### Screening crystals of space group I-42d for a chosen band gap

The task is to find which of 12 crystals of space group I-42d has a band gap of 0.5 eV, within 0.1 eV. The band gap is calculated one candidate at a time with r2SCAN+rVV10 in the unnamed code. What we did know from the start is the mean atomic mass of each crystal:

| candidate | mean atomic mass (u) |
|---|---|
| MgCdTe2 | 98.0 |
| LiAlS2 | 24.5 |
| CuPN2 | 30.6 |
| MgZnTe2 | 86.2 |
| MgGeAs2 | 61.7 |
| AgInTe2 | 119.5 |
| LiGaS2 | 35.2 |
| ScAlN2 | 25.0 |
| LiInS2 | 46.5 |
| MgSiAs2 | 50.6 |
| LiYS2 | 40.0 |
| AgPN2 | 41.7 |

Earlier results for crystals of space group I-42d show that those with a higher mean atomic mass mostly have a smaller band gap. That gives a sensible way to choose which candidate to try.

1. The search begins with MgCdTe2. Its band gap is 2.1 eV.
2. Too high, so the next choice is a crystal whose mean atomic mass is higher. That is AgInTe2, at 119.5 u, and it comes out at 0.6 eV.

This is close enough to the target of 0.5 eV, so the search ends here, after two runs.